### Search for the biaxial strain in the (0001) plane at which LaYO3 (P3m1) reaches a set volume per atom

Using SIESTA with PBE, I determine at which biaxial strain in the (0001) plane the volume per atom of LaYO3 (P3m1) is 15.448 Å³, to within 0.020 Å³. My calculations are restricted to the settings -1.2, 0, +1.2 and +2.4 %, so I cannot evaluate any value in between.

Run 1 is at 0 %. It gives 15.275 Å³.

The result so far is too low. Since stretching a crystal usually gives it more volume, I move to +1.2 %, which gives 15.437 Å³.

This is within the tolerance, so I stop here.